Goal: which of 11 crystals that contain yttrium has a band gap of 2.19 eV, within 0.09 eV? Band gap calculated one candidate at a time, with LDA (VWN) in FLEUR MaX-R8.1. Geometry came from an earlier relaxation with PBEsol, not with the method used here. Each candidate's mean atomic mass is already available. Here it is.

```
candidate  structure  mean atomic mass (u)
YScGaInN4       P2/m                  46.8
Y3Ni13B2      P6/mmm                  58.4
YScGaN3         Imm2                  40.9
Y2TeO2        I4/mmm                  67.5
YAl2N3          P3m1                  30.8
YS         rock salt                  60.5
LuY        CsCl type                 131.9
Y2AlN3        I4/mmm                  41.1
LuY          WC type                 131.9
YFe2Ge2       I4/mmm                  69.2
YAlO3           R-3c                  32.8
```

Earlier results on crystals that contain yttrium: as the mean atomic mass rises, the band gap mostly falls. A higher mean atomic mass usually means a smaller band gap. This guides which candidate to try.

First candidate: LuY (WC type). Band gap: 0.00 eV.

Too low a result points to a lower mean atomic mass, and YFe2Ge2, at 69.2 u, is calculated next, yielding 0.00 eV.

This is below the target, so a crystal with a lower mean atomic mass is next: YAl2N3, with 30.8 u. It gives 2.17 eV.

Result for YAl2N3 is 2.17 eV, close enough to 2.19 eV. Search ends after three runs.